**The lattice parameter a of HfSeS (C2/m) as a function of pressure: locating a target value**

This protocol describes a search for the pressure at which the lattice parameter a of HfSeS (C2/m) equals 12.88 Å within 0.04 Å. All runs use r2SCAN+rVV10 in VASP. No settings other than 0, 1.5, 3, 4.5 and 6 GPa can be used for a run.

The first run, at 0 GPa, gives 13.68 Å. Known from physics: pressure usually shortens the lattice parameters. With the current value too high, the search moves to 3 GPa and obtains 13.15 Å. A straight line through the last two runs reaches the target at about 4.5 GPa. The nearest available setting is 4.5 GPa, which gives 13.00 Å. A straight line through the two latest points gives about 5.7 GPa. We run the nearest available setting, 6 GPa, and get 12.87 Å. Since this value is within the tolerance, we stop here, after four runs.